Of 12 crystals that contain silicon, one is sought whose maximum zone-centre phonon frequency without LO shift is 2187.3 cm⁻¹, within 40.0 cm⁻¹. Runs use LDA in CP2K 2026.2, one candidate after another. Each candidate's mean atomic mass is known beforehand. The values are as follows.

| candidate | structure | mean atomic mass (u) |
|---|---|---|
| Si2SnCO8 | P-4m2 | 26.2 |
| Si3Sb4 | P6_3/m | 81.6 |
| Si7Sn | R3 | 39.4 |
| Si3H | P-3m1 | 21.3 |
| Si3Ge | P2/m | 39.2 |
| Zn2SiGeSe6 | R3 | 70.5 |
| Si2Ge3Sn | Imm2 | 65.5 |
| Si2PbC3 | I-4m2 | 49.9 |
| ZrTiSi2 | P2_1/m | 48.8 |
| V3Si | Pm-3n | 45.2 |
| TiSi | Pnma | 38.0 |
| SiSn | wurtzite | 73.4 |

In earlier results for crystals that contain silicon, the maximum zone-centre phonon frequency without LO shift was mostly lower where the mean atomic mass was higher. This rule, limited to crystals that contain silicon, informs the selection. The search starts with Zn2SiGeSe6, whose maximum zone-centre phonon frequency without LO shift comes out at 369.3 cm⁻¹. Below the target, so the search moves to a lower mean atomic mass. Si2SnCO8, with 26.2 u, gives 1248.6 cm⁻¹. Too low. The next candidate should have a lower mean atomic mass, so Si3H (21.3 u) is tried. It gives 2164.8 cm⁻¹. This crystal is the one sought. The search is complete after three runs.